Screening crystals of two elements for a target cohesive energy

The aim is to find, among 9 crystals of two elements, one with a cohesive energy of 4.36 eV/atom, to within 0.08 eV/atom. The cohesive energy is calculated with RPA@HF in VASP, one candidate at a time. The geometries used were relaxed with r2SCAN+D3(BJ) in advance.

Each candidate's mean atomic mass is known in advance:

```
candidate          mean atomic mass (u)
InS (R3m)                            73
SiS2 (CdI2 type)                     31
GeO2 (CdI2 type)                     35
SiO2 (CdI2 type)                     20
GeS2 (P4_2/nmc)                      46
CO2 (rutile)                         15
CS2 (rutile)                         25
SiS2 (Ibam)                          31
SiSe2 (CdI2 type)                    62
```

In crystals of two elements, as earlier results show, a lower cohesive energy mostly accompanies a higher mean atomic mass. The search uses this as a guide.

1. Starting with CO2, the calculated cohesive energy is 5.20 eV/atom.
2. Above target. Next is GeO2, whose mean atomic mass is higher, at 35 u. It returns 4.33 eV/atom.

The result is close enough to the target, and the search among crystals stops here.